Which biaxial strain in the (0001) plane gives HfSiC2 (P6_3mc) a volume per atom of 12.98 Å³, to within 0.01 Å³? Calculations with LDA in GPAW are used to find out. Consider only 0, +0.5, +1 and +1.5 %, since runs at any other setting are not possible here.

A first calculation at 0 % gives 12.70 Å³. The current result is too low. It is known that stretching a crystal usually gives it more volume. The search therefore moves to +0.5 %, which gives 12.79 Å³. A straight line through the last two runs reaches the target at about +1.56 %. The nearest available setting is +1.5 %, which gives 12.97 Å³. Since this agrees with the target 12.98 Å³ within the tolerance, the search stops here.